We search 14 crystals of space group C2/m for a shear modulus of 118.3 GPa, within 5.0 GPa. Candidates are calculated one by one with PET-MAD-S 1.6 in UPET 0.3.1.

Each candidate's volume per atom, taken from earlier calculations:

| candidate | volume per atom (Å³) |
|---|---|
| La5AsN4 | 20.1 |
| AlGaW2B2 | 11.5 |
| Ti2NbVN4 | 9.6 |
| Ge6TeSe5 | 23.7 |
| Tl2BiSbTe4 | 35.0 |
| Ti3Mo5 | 15.9 |
| TiNbGa6 | 15.5 |
| WMo3N4 | 10.0 |
| TiTa3C2 | 13.6 |
| ZrTaNbN3 | 11.3 |
| ZrWSi4 | 15.1 |
| Sr3PbF8 | 16.5 |
| Hf6Al2CN | 16.9 |
| Zr2Ti3N5 | 10.7 |

In crystals of space group C2/m, a larger volume per atom tends to come with a lower shear modulus. Earlier results show this, and it steers the next pick.

1. Starting with Ti2NbVN4, we obtain 142.0 GPa.
2. We need to come down, so we choose TiTa3C2, whose volume per atom is larger, at 13.6 Å³. This gives 116.0 GPa.

That matches the target of 118.3 GPa. The search ends here.